**Screening of crystals of space group I-4m2 for mean nearest-neighbour distance**

For 14 crystals of space group I-4m2, the question is which one reaches a mean nearest-neighbour distance of 2.6237 Å within 0.0300 Å. One candidate after another is calculated with PBEsol, using the unnamed plane-wave code. The table below gives the mean atomic mass of each candidate, which is available in advance.

```
candidate	mean atomic mass (u)
Zr2TiMoN4	47.8
Al5GaIn2As8	64.6
ZrHfO4	55.6
Si4GeC5	24.5
ZrHf2NbN4	74.6
ZrHfSe4	97.6
LaCuAuGe2	108.9
HfPtRuSi2	106.2
LaTa2AgO7	65.5
Cu2PtRh	106.3
La3Ta2N3O4	73.7
GeBi2Te4	143.0
ZrHfS4	66.3
Ga2InSb3	103.3
```

Guided by earlier results for crystals of space group I-4m2, in which a higher mean atomic mass mostly came with a larger mean nearest-neighbour distance, the search picks its candidates accordingly. Calculation begins with ZrHfO4, which gives 2.0601 Å. Too low a result leads to LaCuAuGe2, a candidate with a higher mean atomic mass (108.9 u). The calculation gives 2.6588 Å. A straight line through the last two results places the target at a mean atomic mass of about 105.8 u. Of the remaining candidates, HfPtRuSi2 comes closest (106.2 u), and it gives 2.4561 Å. This is too low, so a crystal with a higher mean atomic mass comes next: Cu2PtRh, whose mean atomic mass is 106.3 u. It gives 2.6366 Å. In total four runs were needed to find the crystal that was looked for.